For MnPt (P4/mmm), an in-plane stress of 1.5 GPa is targeted, with a tolerance of 0.3 GPa. The biaxial strain in the (110) plane is varied, and each setting is calculated with PBEsol in VASP. Each calculation must use one of the settings -1, -0.5, +0.5 and +1 %. Settings outside this list are not available.

The initial setting is +1 %. It gives 2.5 GPa. It is known that more stretching needs more tensile stress. With the current value too high, this fixes the side on which the next setting lies. The run at −0.5 % gave −1.4 GPa. A linear estimate puts the target at roughly +0.62 %. The nearest setting, +0.5 %, gives 1.3 GPa. This value is within the tolerance. The search ends after three runs.